Goal: a density of 8.206 g/cm³ (tolerance 0.020 g/cm³) for LiOsO3 (R-3c), by adjusting the biaxial strain in the (10-10) plane. Method: PBE in SIESTA. My runs are restricted to a fixed set of settings, namely -1.5, 0, +1.5 and +3 %.

I began with a run at 0 %, which gave 8.067 g/cm³.

The value so far is too low. Since stretching a crystal usually lowers its density, I moved to -1.5 %, which gave 8.206 g/cm³. The result lies within the tolerance of the target, so no further runs are needed.